This example shows how to search 10 point defects in crystals that contain fluorine for a defect formation energy of 4.1 eV, to within 0.3 eV, by calculating the defect formation energy of one candidate at a time with PBE in SIESTA. The table below lists the outward shift of the neighbours of each candidate, taken from earlier calculations.

| candidate | crystal structure | defect | mean outward shift of neighbours (Å) |
|---|---|---|---|
| RbF | P6_3/mmc | F vacancy, cell of 31 atoms | 0.08 |
| LiNbF6 | R-3 | Li vacancy, cell of 31 atoms | 0.04 |
| CaPbF4 | R-3m | Ca vacancy, −1% biaxial strain in the (0001) plane, cell of 23 atoms | 0.41 |
| PbIF | – | I vacancy, sheet, cell of 23 atoms | 0.00 |
| LiPtF6 | R-3 | Pt-on-Li antisite, cell of 32 atoms | −0.01 |
| MgF2 | P4_2/mnm | Mg vacancy, +1.5% biaxial strain in the (001) plane, cell of 23 atoms | 0.15 |
| CdF2 | – | F vacancy, sheet, cell of 35 atoms | 0.14 |
| Cs3RbF4 | Pm-3m | F vacancy (next to 4 Cs and 2 Rb), cell of 31 atoms | 0.09 |
| LiHF2 | R-3m | H vacancy, −2% biaxial strain in the (0001) plane, cell of 31 atoms | −0.12 |
| Mg3ZnF8 | Pmmm | Zn-on-Mg antisite (site 2 of 3), cell of 36 atoms | 0.03 |

In earlier results for point defects in crystals that contain fluorine, the outward shift of the neighbours and the defect formation energy mostly rise together, with a larger outward shift of the neighbours going with a higher defect formation energy. This tells us which candidate to pick.

The first candidate is the Li vacancy in LiNbF6. Its defect formation energy comes out as 7.8 eV.

The result is above the target, so the next candidate should have a smaller outward shift of the neighbours. We choose the H vacancy in LiHF2, with −0.12 Å, and get 4.0 eV.

That falls within the tolerance, so the search among the crystals is complete.